### Target volume per atom of Al2GaInN4 (P-42m): determination of the biaxial strain in the (100) plane

The biaxial strain in the (100) plane is sought at which Al2GaInN4 (P-42m) has a volume per atom of 11.722 Å³ within 0.020 Å³. Each run is an LDA calculation in VASP 6.6.1. The accessible settings are limited to 0, +1.5, +3 and +4.5 %.

Starting at 0 % gives 11.575 Å³.

The value so far is too low. Since stretching a crystal usually gives it more volume, the next setting is +1.5 %, which gives 11.716 Å³.

The result is within the tolerance, so the search stops here, after two runs.